Which of 12 films with (0001) faces has a surface energy of 0.34 J/m², within 0.07 J/m²? We calculate the surface energy for one candidate at a time, with LDA in VASP. We already know the mean nearest-neighbour distance of every candidate from earlier calculations. Here they are.

| candidate | crystal structure | film | mean nearest-neighbour distance (Å) |
|---|---|---|---|
| Bi(0001) | R-3m | 7.7 Å | 3.048 |
| LaCl3(0001) | P6_3/m | 10.8 Å | 2.793 |
| TaSi(0001) | P6_3/mmc | 19.7 Å | 2.435 |
| Sb(0001) | R-3m | 7.4 Å | 2.909 |
| LiHg3(0001) | P6_3/mmc | 9.4 Å | 2.940 |
| Al2O3(0001) | R-3c | 12.9 Å | 1.805 |
| Al3Ni2(0001) | P-3m1 | 14.8 Å | 2.394 |
| Gd2O3(0001) | P-3m1 | 11.5 Å | 2.281 |
| AlCoW(0001) | P3_112 | 4.3 Å | 2.432 |
| Ti3AgS3(0001) | P6_3/mmc | 6.7 Å | 2.344 |
| In3Ni2(0001) | P-3m1 | 15.7 Å | 2.598 |
| GaInO3(0001) | R-3 | 9.3 Å | 1.968 |

We draw on earlier results for films with (0001) faces. In these, a larger mean nearest-neighbour distance mostly means a lower surface energy. That steers the choice.

First we calculate Ti3AgS3(0001). We get 1.07 J/m².

We need a lower value, so we move to a larger mean nearest-neighbour distance. LaCl3(0001) has 2.793 Å and gives 0.53 J/m².

The linear estimate gives a mean nearest-neighbour distance of about 2.951 Å. Of the crystals left, LiHg3(0001) lies nearest, at 2.940 Å. We get 0.61 J/m².

The rule of thumb fails for LiHg3(0001). Its value moves the wrong way. The mean nearest-neighbour distance explains only part of the trend. The search continues. We need a lower value, so we move to a larger mean nearest-neighbour distance. Bi(0001) has 3.048 Å and gives 0.34 J/m².

This is the crystal we are looking for, so the search ends.